The aim is to find, among 10 crystals that contain indium, a crystal with a band gap of 1.6 eV within 0.1 eV. Candidates are calculated one after another with PBEsol in FLEUR. Structural relaxation was done beforehand, with PBE. The table below lists the mean atomic mass of each candidate, which is already known.

| candidate | structure | mean atomic mass (u) |
|---|---|---|
| GaInS3 | P6_3/mmc | 56.1 |
| GaInAs2 | P3m1 | 83.6 |
| LaInAg2 | Heusler | 117.4 |
| InAlN2 | I4_1/amd | 42.5 |
| AlGa3In2As3P3 | P1 | 65.3 |
| Sc3InN4 | I4/mmm | 38.2 |
| AlGaInN3 | Pmm2 | 42.3 |
| GaIn3Bi4 | P-43m | 156.3 |
| Al2GaInN4 | Pm | 36.8 |
| AlGa2InO6 | Cm | 37.7 |

The choice here is guided by earlier results for crystals that contain indium: a higher mean atomic mass mostly comes with a smaller band gap.

First in line is GaIn3Bi4, with a calculated value of 0.0 eV.

Too low. A lower mean atomic mass should help, so GaInS3 (56.1 u) comes next and yields 0.0 eV.

The result lies below the target. The next candidate therefore has a lower mean atomic mass: Al2GaInN4, at 36.8 u, which gives 1.5 eV.

This is the crystal that was sought, and no further candidates need to be checked.